Target: a minimum direct gap of 4.8 eV ± 0.2 eV, among 12 crystals of 5 elements. Each minimum direct gap is calculated individually with HSE06@PBE in GPAW. Structure relaxation was done earlier, with PBE. The table below lists the known mean atomic mass for every candidate.

| candidate | structure | mean atomic mass (u) |
|---|---|---|
| ZnBe3TeSe2S | Cm | 51.3 |
| KNaNbSbO6 | Pmmm | 37.3 |
| KSrLaTeO6 | F-43m | 48.9 |
| Zn2Ga2CdGeO8 | Cm | 41.7 |
| Cs2InSbBrCl5 | I4mm | 76.0 |
| W2Pb6Br3ClO10 | Amm2 | 93.0 |
| Mg4Hf2SiSnN8 | P1 | 44.6 |
| NaZnP2HO7 | P-1 | 21.9 |
| SrLaTlWO6 | F-43m | 71.1 |
| BaZrHfSnO6 | R3m | 62.2 |
| KBe2BCl2O3 | R32 | 20.8 |
| BaSrLi8B4O12 | Cmmm | 19.8 |

Earlier results for crystals of 5 elements show that those with a higher mean atomic mass mostly have a smaller minimum direct gap. This guides the choice of the next candidate.

The first candidate is SrLaTlWO6, with a minimum direct gap of 4.1 eV. Since the value is too low, we choose BaZrHfSnO6, whose mean atomic mass is lower at 62.2 u. The result is 4.7 eV. The search therefore ends here, with this crystal as the one sought.